Search among crystals of space group P-4m2 for a chosen density

We searched 14 crystals of space group P-4m2 for one with a density of 5.621 g/cm³, to within 0.300 g/cm³. Candidates were calculated one after the other with PET-OMAD-S in UPET 0.3.1.

The mean atomic mass of every candidate is known in advance and is listed below.

```
candidate   mean atomic mass (u)
AlBP2                      24.93
Zr3NbO8                    41.21
Cu2BrCl                    60.61
NbAl2W5                   133.26
Al2Ga2As3N                 54.02
Al4BiSb3                   85.27
HfAlTlAs2                 111.94
ZnGaN2                     40.78
Hf3WO8                     70.61
ZnCdSe2                    83.93
Na2InAgP2                  55.10
TaBiO4                     75.65
GeSiC2                     31.18
HgZnTe2                   130.29
```

Earlier results for crystals of space group P-4m2 show that those with a higher mean atomic mass mostly have a higher density. We use this to guide the choice of candidates.

The search begins with NbAl2W5. Its density is 14.299 g/cm³. This is above the target, so we turned to ZnGaN2, whose mean atomic mass of 40.78 u is lower. Its result is 5.867 g/cm³. The search is complete: this is the crystal being looked for.